# Tuning the lattice parameter a of Fe7Ru (P-6m2) by pressure

At what pressure does Fe7Ru (P-6m2) have a lattice parameter a of 4.9621 Å, to within 0.0050 Å? I find out with calculations in UPET 0.3.1, using PET-OMat-S. For this question I am restricted to runs at 0, 4, 8 and 16 GPa.

The run at 0 GPa comes first and gives 5.0072 Å.

The value so far is too high. Since pressure usually shortens the lattice parameters, I move to 8 GPa, which gives 4.9606 Å. This result lies close enough to 4.9621 Å, and the search ends after two runs.